The question here is which share of N replaced by P gives ZrN (NiAs type) a distance to the site's neighbours of 2.417 Å, within 0.010 Å. I calculated it with PBEsol in VASP 6.6.1. The only settings available for runs are 0, 5.56, 12.5 and 25 %.

First run: 12.5 %, result 2.448 Å. The value is above the target. To see which direction lowers it, I ran 5.56 % next and got 2.424 Å. The target of 2.417 Å is met within the tolerance, and the search stops.